The search covers 12 crystals of space group Pm, of which one with a Young's modulus of 143 GPa, to within 5 GPa, is required. Each candidate is calculated individually with SevenNet-0 in SevenNet 0.13.0.

Previous calculations supply the following values of the formation energy for the candidates.

```
candidate,formation energy (eV/atom)
Co10NiPd5,0.08
ZrHf2Ti3Al2Ni,-0.31
GdY3Ti4O12,-3.25
Lu2SiGeO7,-2.97
Na2PNO6,-1.49
Co2Ni2Si3Ge,-0.48
CuAgPdSn,-0.19
CuPb3Te2Se2,-0.34
Hf2GeN4,-1.04
ScBiSb2Te4Se2,-0.51
ZrTi2NiSi4,-0.67
Lu3InO6,-3.10
```

In earlier results for crystals of space group Pm, the formation energy and the Young's modulus mostly move in opposite directions, those with a higher formation energy having a lower Young's modulus. This serves as a guide to the choice.

The first calculation, for GdY3Ti4O12, gives a Young's modulus of 155 GPa. Being too high, this value points to a crystal with a higher formation energy. Lu2SiGeO7, with -2.97 eV/atom, is calculated next and gives 146 GPa. This crystal is therefore the one sought, and the search ends.